The question here is which of 8 crystals with the spinel structure has a band gap of 0.740 eV, within 0.040 eV. The band gap is calculated with PW91 in SIESTA, one candidate at a time. Before these calculations, all structures had been relaxed with PBEsol. For all candidates the mean atomic mass is already known. It is listed here.

| candidate | mean atomic mass (u) |
|---|---|
| Mn2ZnSe4 | 70.2 |
| Lu2CdS4 | 84.4 |
| GeFe2O4 | 35.5 |
| FeAl2O4 | 24.8 |
| ZnFe2O4 | 34.4 |
| Lu2MgS4 | 71.8 |
| Lu2ZnS4 | 77.7 |
| MnRh2O4 | 46.4 |

The choice is guided by what earlier results show for crystals with the spinel structure: where the mean atomic mass is higher, the band gap is mostly larger as well.

The first candidate is FeAl2O4, whose band gap comes out at 0.000 eV. Too low. Moving to a higher mean atomic mass, the search takes MnRh2O4, at 46.4 u, which returns 0.755 eV. This is the crystal we were looking for, and the search ends here.